This search looked for a crystal among 14 crystals that contain platinum whose mean nearest-neighbour distance came to 2.4728 Å within 0.0200 Å, calculating each candidate in turn with PBEsol in VASP.

For all candidates, the mean atomic mass had been known in advance:

```
candidate    structure  mean atomic mass (u)
Fe9Pd2Pt          Cmmm                  75.9
TaPtSi2         P4/mmm                 108.0
Ta3PtSi4            Pm                 106.3
BaPtSb           P-6m2                 151.4
PdPtTeO           Pmm2                 111.3
Pt8SiGe3          Pmm2                 150.6
Al8CuPtIr2        C222                  71.6
Fe2NiPt           Pmm2                  91.4
Pt3SnTe8          C2/m                 143.7
CoPt2Si6          Immm                  68.6
Co2Pt5IrSi8         Cm                  94.4
TiAlPtW           P4mm                 113.4
AgPt7            Fm-3m                 184.2
PdPtSi2         P2_1/m                  89.4
```

Earlier results for crystals that contain platinum had shown that those with a higher mean atomic mass mostly had a larger mean nearest-neighbour distance. This guided the choice of candidates.

The search started with PdPtSi2, for which the result was 2.4247 Å. Since the value was below the target, the search moved to a higher mean atomic mass with Co2Pt5IrSi8, at 94.4 u, which gave 2.3398 Å. With Co2Pt5IrSi8, the result went the wrong way despite the rule of thumb, which showed that the mean atomic mass alone did not settle the matter. The search was continued. Since the value was below the target, the search moved to a higher mean atomic mass with TiAlPtW, at 113.4 u, which gave 2.6764 Å. A straight line through the last two results put the target at a mean atomic mass of about 101.9 u. Of the remaining candidates, Ta3PtSi4 (106.3 u) came nearest and gave 2.4718 Å. This was the crystal that had been looked for, and the search ended.